The target is a maximum zone-centre phonon frequency without LO shift of 399 cm⁻¹, within 20 cm⁻¹, among 8 crystals of three elements. Each candidate is calculated separately with PBEsol in the unnamed code.

The table lists the known mean atomic mass of every candidate.

\begin{tabular}{lrr}
\hline
candidate & structure & mean atomic mass (u) \\
\hline
Sn4TeS3 & R-3m & 87 \\
Li3SbO4 & I4/mmm & 26 \\
Sc5InN6 & P-3m1 & 35 \\
MgZn2Te3 & Cm & 90 \\
TiAlO3 & R3c & 25 \\
HfRhSb & half-Heusler & 134 \\
LiAlSe2 & I-42d & 48 \\
Si3SnO8 & P3m1 & 28 \\
\hline
\end{tabular}

For crystals of three elements, earlier results link a higher mean atomic mass to lower values of maximum zone-centre phonon frequency without LO shift in most cases, which guides the choice of candidate. Calculated first, TiAlO3 gives 654 cm⁻¹. The value is too high, so LiAlSe2 is tried next for its higher mean atomic mass of 48 u. It gives 375 cm⁻¹. Through the last two results, a straight line meets the target near a mean atomic mass of 46 u. Sc5InN6, with 35 u, is closest of those left and gives 639 cm⁻¹. The results so far and the rule that guided the search place the wanted mean atomic mass between 35 u and 48 u, but no untried candidate falls in that range. The closest result, after three runs, was that of LiAlSe2, at 375 cm⁻¹.